### Picking a crystal from yttrium-doped crystals by its change in volume per atom

In this example we had 11 yttrium-doped crystals and wanted to find one with a change in volume per atom of 2.5 %, within 0.2 %. We calculated the change in volume per atom with PET-OMat-S in UPET 0.3.1, one candidate at a time. We began by looking up the distance to the site's neighbours of each candidate, which earlier calculations had already provided. These values are collected here.

```
candidate  crystal structure                                                             defect  mean distance to neighbours (Å)
BaSrNb2O6              Fm-3m                                          Y-doped, cell of 40 atoms                            2.852
ZrHf2SnO8               Pmmm                                          Y-doped, cell of 24 atoms                            2.233
SrAl4                 I4/mmm                                          Y-doped, cell of 25 atoms                            3.457
La2Ti2O7              Cmc2_1                                          Y-doped, cell of 44 atoms                            2.712
ScPt3             Cu3Au type                                          Y-doped, cell of 32 atoms                            2.887
BaF2                fluorite                                          Y-doped, cell of 24 atoms                            2.362
ZrHfO4                  Cmmm                                          Y-doped, cell of 24 atoms                            2.241
ScGaN2                  R-3m                                          Y-doped, cell of 28 atoms                            2.317
Hf4BiAsP2              P-6m2                                          Y-doped, cell of 32 atoms                            2.668
ZrHf3O8                 Amm2                                          Y-doped, cell of 24 atoms                            2.264
ScTe               NiAs type  Y-doped, +1% biaxial strain in the (0001) plane, cell of 36 atoms                            3.038
```

Among yttrium-doped crystals, a larger distance to the site's neighbours had mostly gone together with a smaller change in volume per atom in earlier results. This pattern helped us decide which candidate to try.

We started with Y-doped Hf4BiAsP2. Its change in volume per atom was 1.2 %.

This was too low, so next we chose a crystal with a smaller distance to the site's neighbours: Y-doped BaF2, whose distance to the site's neighbours is 2.362 Å. It gave -4.2 %.

With Y-doped BaF2 the value went the wrong way, even though the rule of thumb said otherwise. The distance to the site's neighbours was clearly not the only factor. We kept searching. Since the value was too low, the next candidate needed a smaller distance to the site's neighbours. We took Y-doped ZrHf2SnO8 (2.233 Å), which gave 2.8 %.

Using a linear estimate from the last two results, we expected the target at a distance to the site's neighbours of about 2.239 Å. Among the remaining candidates, Y-doped ZrHfO4 was nearest, at 2.241 Å. It gave 2.5 %.

The search was finished. Y-doped ZrHfO4 had a value of 2.5 %, which met the target of 2.5 %, after four runs.